The target is a lattice parameter a of 3.204 Å for AlNi (CsCl type), within 0.020 Å. The setting to vary is share of Ni replaced by Ag. Each run uses GAM in VASP. The settings at which a calculation may be performed are restricted to 0, 25, 50, 87.5 and 100 %.

The search begins at 50 %. There the value is 3.060 Å. This is too low. One run does not show which way to go. So the second run is at 25 %. It gives 2.979 Å.

The last two runs give a straight line. That line hits the target at roughly 94 %. So the next run is at 100 %. It yields 3.243 Å. Draw a straight line through the last two results. It meets the target near 89 %. The closest setting is 87.5 %, which gives 3.194 Å. This result is within the tolerance. In total the search used four runs.